This search aims to find the biaxial strain in the (001) plane at which AlInCu2O4 (C2/m) attains a density of 5.604 g/cm³, to within 0.006 g/cm³, using SevenNet-0 calculations in SevenNet. Runs were possible at -1, -0.5, 0, +0.5 and +1 % and at no other settings, which limits the question to these points.

Starting at 0 %, the calculation returns 5.634 g/cm³. The value so far was too high. Because stretching a crystal usually lowers its density, the next run used +0.5 %, which gave 5.603 g/cm³. The result falls within the tolerance, which ends the search after two runs.